**Finding the share of Ni replaced by Co that gives AlNi (CsCl type) the wanted volume per atom**

The aim is to find the share of Ni replaced by Co at which AlNi (CsCl type) reaches a volume per atom of 11.94 Å³, to within 0.03 Å³. We use PBE calculations, run in VASP 6.6.1. We can only run the calculation at 0, 33.3, 66.7 and 100 %.

To begin with, we calculate at 0 % and get 12.10 Å³. A first run at the outermost setting gave a value that was too high. The only way to go from there is toward the other end, so we tried 66.7 % next and got 11.83 Å³.

From a straight line through the two latest points, the target should lie near 40 %. At 33.3 %, the nearest available setting, we get 11.96 Å³. This meets the target of 11.94 Å³ within the tolerance, so no further runs are needed.